The task is to locate the pressure for which the density of NaMnPO4 (Pnma) equals 3.29 g/cm³, with a tolerance of 0.02 g/cm³. All runs use MACE-MPA-0 in MACE. Runs can be carried out at 0, 3, 6, 9 and 12 GPa, and at no other settings.

The search begins at 12 GPa, where the result is 3.67 g/cm³. As the result is too high and pressure raises the density, the search moves to 6 GPa. That run gives 3.49 g/cm³.

Drawing a straight line through the two most recent results puts the target near −0.7 GPa. The closest setting that can be used, 0 GPa, yields 3.28 g/cm³. That value is acceptable, and the search is complete.

Listed in the table that follows are all of the runs discussed above, from first to last.

| pressure (GPa) | density (g/cm³) |
|---|---|
| 12 | 3.67 |
| 6 | 3.49 |
| 0 | 3.28 |